Finding the share of Pt replaced by Pd that gives PtSi2 (Pnnm) a chosen lattice parameter b

Task: find the share of Pt replaced by Pd that brings the lattice parameter b of PtSi2 (Pnnm) to 5.9897 Å. The result may deviate by 0.0070 Å. We compute with HISS in the unnamed code. Only the following settings can be computed: 0, 25, 50, 75 and 100 %.

A run at 100 % comes first. It returns 5.8687 Å. An extreme setting was tried first. The value there is too low. Only one direction is left open. Setting 50 % is run next. It yields 5.9502 Å. A linear estimate puts the target at about 26 %. The closest setting we can use is 25 %. This yields 5.9881 Å. The target of 5.9897 Å is met within the tolerance. The search stops here.

Each run described above appears once in the next table. The rows follow the order of the calculations.

| share replaced (%) | b (Å) |
|---|---|
| 100 | 5.8687 |
| 50 | 5.9502 |
| 25 | 5.9881 |